Search for the strain along [11-20] under uniaxial stress that sets the volume per atom of HfTi4CN4 (R3m)

For HfTi4CN4 (R3m), the strain along [11-20] under uniaxial stress is sought at which the volume per atom equals 10.292 Å³ to within 0.010 Å³. Each run uses PBE in Quantum ESPRESSO 7.5. The available settings are limited to -2, -1, 0, +1 and +2 %.

At 0 %, the first run yields 10.177 Å³. So far the value is too low. The next setting, +2 %, is chosen on the side indicated by the fact that stretching a crystal usually gives it more volume, and it gives 10.287 Å³. The result lies within the tolerance, so the search stops here.